**Mean nearest-neighbour distance screening across crystals of three elements**

Question: which of 10 crystals of three elements has a mean nearest-neighbour distance of 2.19 Å, within 0.03 Å? The mean nearest-neighbour distance is calculated with PET-OMat-S in UPET, one candidate at a time.

Candidates and their known mean atomic mass:

| candidate | mean atomic mass (u) |
|---|---|
| MgSnO3 (Pnma) | 38.2 |
| DyFePd4 (P-6m2) | 107.3 |
| Si4GeSn3 (P2) | 67.6 |
| TaNb2Co3 (Cm) | 90.6 |
| ZrRuN2 (C2/m) | 55.1 |
| LiTi2O4 (spinel) | 23.8 |
| FeCo2Ni (P4/mmm) | 58.1 |
| Co2NiS4 (spinel) | 43.5 |
| ZrAgGe2 (P4/nmm) | 86.1 |
| BaRh2As2 (I4/mmm) | 98.6 |

Among crystals of three elements, a higher mean atomic mass mostly goes with a larger mean nearest-neighbour distance, according to earlier results. The choice of the next candidate follows this trend.

First, Si4GeSn3 is calculated, giving 2.51 Å. Since the result exceeds the target, the search turns to MgSnO3, whose mean atomic mass is lower, at 38.2 u. Its result is 2.06 Å. By a linear estimate, the target corresponds to a mean atomic mass of roughly 46.7 u. Of those left, Co2NiS4, at 43.5 u, is the closest and yields 2.19 Å. This crystal satisfies the tolerance for the target value 2.19 Å, which ends the search after three runs.